Problem: which of 15 crystals of four elements has a volume per atom of 36.9 Å³, within 1.0 Å³? The volume per atom is calculated with PET-MAD-S 1.6 in UPET 0.3.1, one candidate at a time.

Each candidate's mean atomic mass is listed here:

| candidate | structure | mean atomic mass (u) |
|---|---|---|
| GaInC3N6 | R3c | 27.69 |
| AlInB2N4 | R3m | 27.43 |
| Zn5HgTe5Se | P3m1 | 103.71 |
| Cs2LiBiBr6 | Fm-3m | 96.12 |
| Zr2SnPbH6 | Amm2 | 51.44 |
| YSc2Al2N5 | I4mm | 30.28 |
| Cd3Pb3Te4Se2 | P3m1 | 135.60 |
| GaInTlSb3 | Imm2 | 125.70 |
| YSc2Al2N5 | R-3m | 30.28 |
| NaLiH4N2 | Fdd2 | 7.75 |
| CsTlBrCl | P4mm | 113.16 |
| MgZr2PbS6 | Pmm2 | 60.63 |
| YPt2SnP | P4/nmm | 125.75 |
| Ni2Ir2SiGe3 | Pm | 93.48 |
| Zr2Pb4Sb2O13 | Imm2 | 69.66 |

To choose the next candidate, use the trend seen earlier for crystals of four elements: those with a higher mean atomic mass mostly have a larger volume per atom.

The first candidate is Zr2Pb4Sb2O13, with a volume per atom of 14.6 Å³.

To bring the value up, Cd3Pb3Te4Se2 is taken next, since its mean atomic mass is higher (135.60 u). The result is 38.4 Å³.

Next comes YPt2SnP, whose mean atomic mass of 125.75 u is nearest to 131.44 u, where a straight line through the last two results reaches the target. It gives 19.6 Å³.

Answer: none of the remaining candidates. To reach the target of 36.9 Å³, the wanted crystal would need a mean atomic mass from 125.75 u to 135.60 u, judging by the results so far and the rule used in the search. No untried candidate lies in that range. The nearest result came from Cd3Pb3Te4Se2, at 38.4 Å³.